The question here is the biaxial strain in the (111) plane at which ZrCu (CsCl type) attains a density of 7.389 g/cm³, within 0.020 g/cm³, and it is answered by calculations with PET-OMat-S in UPET. Runs could be performed at -2, -1, 0, +1 and +2 % and at no other settings.

To begin with, a run at -1 % gives 7.461 g/cm³. Here the value was too high, and stretching a crystal usually lowers its density. The next setting chosen on that basis was 0 %, giving 7.386 g/cm³. That result is within the tolerance, and no further runs were needed.